This entry tracks a search for the share of Si replaced by Sn that brings the volume per atom of TiSi3O8 (P3m1) to 24.3 Å³, within 0.5 Å³, using r2SCAN calculations in VASP. Calculations are available only at the following settings: 0, 33.3, 66.7 and 100 %.

A first calculation at 33.3 % yields 21.4 Å³.

That is too low, and one run alone does not show which way to move, so a second run was made at 100 %. It gives 27.7 Å³.

From the last two runs, a linear estimate places the target at about 64 %. At 66.7 %, the closest available setting, the result is 24.3 Å³.

This is within the tolerance of the target, so the search stops here after three runs.

Each run discussed above appears in the table below, in the order it was performed.

<table>
<tr><th>share replaced (%)</th><th>volume per atom (Å³)</th></tr>
<tr><td>33.3</td><td>21.4</td></tr>
<tr><td>100</td><td>27.7</td></tr>
<tr><td>66.7</td><td>24.3</td></tr>
</table>